Searching crystals of space group P3m1 for a target band gap

We want a crystal among 12 crystals of space group P3m1 whose band gap is 1.055 eV to within 0.100 eV. Each candidate is calculated separately with PBEsol0 in PySCF 2.15.1. The crystal structures had been relaxed with PBE before these calculations.

The following table gives the mean atomic mass, already known, for each candidate.

```
candidate  mean atomic mass (u)
Al3As2P                      44
GaInAs2                      84
Cd2HgSe3                    110
Si2Sn                        58
CuAuI2                      129
GaInSb2                     107
Cd2HgTe3                    135
Al2GaN3                      28
In2SbAs                     107
CuAuCl2                      83
Al2SbP                       52
Al3InP4                      40
```

In earlier results on crystals of space group P3m1, the band gap was mostly smaller for those with a higher mean atomic mass. This trend guides the choice.

The first calculation, for In2SbAs, gives a band gap of 0.645 eV. The last result is below the target, so GaInAs2 follows, whose mean atomic mass of 84 u is lower. It yields 0.000 eV. The rule of thumb fails for GaInAs2, whose result is further from the target. Since the mean atomic mass does not tell the whole story, the search continues. To raise the value, the next choice has a lower mean atomic mass: Si2Sn, with 58 u, giving 1.124 eV. The result meets the target, so this crystal ends the search.